Using VASP and PBE, we sought the pressure at which the mean nearest-neighbour distance of FeCuP (P-62m) comes to 2.289 Å, with a tolerance of 0.001 Å. The calculations are limited to 0, 2, 4 and 6 GPa.

A first calculation at 0 GPa yields 2.304 Å. The value so far is too high. Since pressure usually brings the atoms closer together, the next setting is 4 GPa, which gives 2.289 Å. This lies close enough to the target of 2.289 Å, and the search is complete after two runs.